Using UPET with PET-OMat-S, we calculate the Debye temperature of 11 crystals of four elements, one at a time, looking for a value of 172.0 K within 10.0 K.

For each candidate the mean nearest-neighbour distance is known from earlier work, and the values are shown below.

```
candidate    structure  mean nearest-neighbour distance (Å)
Ti2V2Si3Ge        Pmmm                               2.5479
Pb6Te3Se2S        C2/m                               3.1178
TiVMoC2            R3m                               2.0927
ZnCd5Se3S3        P3m1                               2.5570
TaNbWC3           I4mm                               2.1968
Mg3HgSe2S2          Cm                               2.5322
SrCaAsCl          Pmmm                               2.9187
Al5Ni2Cu2Ir         Cm                               2.4485
LuHfNbAl          Pmm2                               3.0129
MnCo2Ni4Pd       P-4m2                               2.5149
GaIn2SbAs2          Cm                               2.6024
```

For crystals of four elements, previous calculations suggest that as the mean nearest-neighbour distance rises, the Debye temperature tends to fall. We choose the next candidate on that basis.

The first candidate is Mg3HgSe2S2, whose Debye temperature comes out at 228.9 K. Too high. A larger mean nearest-neighbour distance should help, so ZnCd5Se3S3 is next, with a mean nearest-neighbour distance of 2.5570 Å. It gives 204.7 K. The result is above the target, so we move to a crystal with a larger mean nearest-neighbour distance. We choose GaIn2SbAs2 (2.6024 Å), which gives 233.9 K. The rule of thumb fails here: GaIn2SbAs2 lies further from the target than before. The mean nearest-neighbour distance is not all that counts, and the search continues. To bring the value down, we pick a crystal with a larger mean nearest-neighbour distance: LuHfNbAl, at 3.0129 Å. This gives 189.6 K. Since the value is too high, we try Pb6Te3Se2S, whose mean nearest-neighbour distance is larger at 3.1178 Å. The result is 167.4 K. This is the crystal we were looking for, so the search stops here.